**Setting the mean nearest-neighbour distance of ZnCdF4 (Cmmm) by adjusting the pressure**

To find the pressure at which the mean nearest-neighbour distance of ZnCdF4 (Cmmm) comes to 2.0419 Å (within 0.0030 Å), I ran PBEsol calculations in GPAW. As for the grid, it covers 0, 3, 6, 9 and 12 GPa and nothing in between, since no other settings could be run.

The first run, at 0 GPa, gives 2.0609 Å. Here the physics helps: pressure usually brings the atoms closer together. With the current value too high, the search moves to 6 GPa, giving 2.0221 Å. Based on a straight line through the previous two runs, about 2.9 GPa should do it. Running at 3 GPa, the nearest option, gives 2.0406 Å. That matches 2.0419 Å within tolerance, so the search is done.